### Finding the biaxial strain in the (001) plane that gives MgGeN2 (Pna2_1) a chosen mean nearest-neighbour distance

The aim is to find the biaxial strain in the (001) plane at which MgGeN2 (Pna2_1) has a mean nearest-neighbour distance of 1.8831 Å, within 0.0010 Å. The runs use LDA in VASP 6.6.1. Runs can be made at -3, -2, -1 and 0 % only.

The first run, at 0 %, gives 1.8993 Å. The result so far was too high. Since stretching a crystal usually moves its atoms apart, the next run used −1 %. It gave 1.8911 Å.

By a linear estimate, the target lies at about −2.0 %. The run is made at −2 %, the nearest possible setting. It yields 1.8831 Å. This is close enough to the target. The search took three runs in all.